Matching a wanted bulk modulus among crystals that contain arsenic

Which of 11 crystals that contain arsenic has a bulk modulus of 92.0 GPa, give or take 4.0 GPa? To answer this, we calculate the bulk modulus of one candidate after another, using MACE-MPA-0 in MACE 0.3.16.

The table below lists the mean nearest-neighbour distance of every candidate, taken from earlier calculations.

| candidate | structure | mean nearest-neighbour distance (Å) |
|---|---|---|
| B3SbAsP | Imm2 | 2.07 |
| Ga3As2P | P3m1 | 2.43 |
| Hf2InFe4As | R-3m | 2.53 |
| In6SbAs5 | P3m1 | 2.69 |
| GaIn5As4P2 | Pm | 2.58 |
| In4SbAsN2 | Pmm2 | 2.36 |
| Li2ScAsS4 | C2/m | 2.60 |
| Bi2SbAs5Te6 | Pm | 2.84 |
| Ga3BiAsP | Imm2 | 2.50 |
| Ta3Nb3As2P4 | Cm | 2.53 |
| Al3BAs2P2 | Pmm2 | 2.30 |

For crystals that contain arsenic, earlier results suggest that a larger mean nearest-neighbour distance mostly goes with a lower bulk modulus. This trend helps us decide which candidate to try next.

We start with In4SbAsN2, whose bulk modulus comes out as 67.4 GPa.

Because the value is below the target, we look for a smaller mean nearest-neighbour distance and take Al3BAs2P2 (2.30 Å). Its result is 91.8 GPa.

This is the crystal we wanted, found after two runs.